Among 14 crystals that contain tellurium, we seek one with a shear modulus of 19 GPa (within 1 GPa). Candidates are calculated singly, with PBEsol in the unnamed code, until one meets this. Each candidate's volume per atom, known from earlier work of this kind, is given in the table that follows.

```
candidate            volume per atom (Å³)
MgZn5Te3S3 (P31m)                   24.09
Al2GaCd3Sb3Te3 (Cm)                 31.31
LiPTeO6 (Imma)                      11.59
In4Te3S3 (P1)                       30.65
MgZnCd2Te3Se (P1)                   30.62
In2CuAsTe2 (I-4m2)                  29.14
Zn4Te2SeS (P3m1)                    24.27
CdPb3Te4 (Pm-3m)                    31.85
AlAuTe2 (I-42d)                     29.46
Cd2TeSe (P2)                        27.32
Sn4Te3Se (R3m)                      30.40
Hg5TeSeS3 (R3m)                     27.75
Mg3Zn2CdTe6 (P31m)                  31.58
Ga2Cu2Te3S (C2)                     24.38
```

Since earlier results for crystals that contain tellurium show the shear modulus mostly to be lower when the volume per atom is larger, the candidates are chosen with this in mind.

1. The first candidate is In4Te3S3, whose shear modulus comes out as 13 GPa.
2. The result is below the target. We therefore move to a smaller volume per atom and take AlAuTe2 (29.46 Å³), which gives 20 GPa.

This crystal is therefore the one we were looking for, and no further candidates need checking.